Screening crystals of space group Pmm2 by maximum zone-centre phonon frequency without LO shift

The goal is a maximum zone-centre phonon frequency without LO shift of 170.18 cm⁻¹, within 30.00 cm⁻¹. There are 11 crystals of space group Pmm2 to choose from, and each is calculated with PET-MAD-S 1.6 in UPET 0.3.1 only when needed. Each candidate's mean atomic mass is given below. It does not need to be calculated:

| candidate | mean atomic mass (u) |
|---|---|
| In4AsP3 | 78.39 |
| Al4Sb2AsP | 57.17 |
| MgInP2C2 | 37.52 |
| InBSbP | 69.59 |
| In2CuAg5 | 104.07 |
| Ti2Mo2CN3 | 42.71 |
| NaLaAl2Ge2 | 60.19 |
| LuTiNbAl | 85.68 |
| Al3BN4 | 18.47 |
| Al5InAs6 | 58.27 |
| BeCdSeS | 58.11 |

The choice is guided by earlier results for crystals of space group Pmm2, where a lower maximum zone-centre phonon frequency without LO shift is mostly found together with a higher mean atomic mass.

As a first candidate, Al5InAs6 gives 378.73 cm⁻¹. The result is too high, so the search moves to a higher mean atomic mass. For In4AsP3, with 78.39 u, the value is 325.56 cm⁻¹. That is too high, so the next candidate should have a higher mean atomic mass: LuTiNbAl, with 85.68 u. It gives 286.66 cm⁻¹. With the value above the target, In2CuAg5 is chosen for its higher mean atomic mass of 104.07 u. It yields 165.93 cm⁻¹. Here the search ends, since this is the crystal we wanted.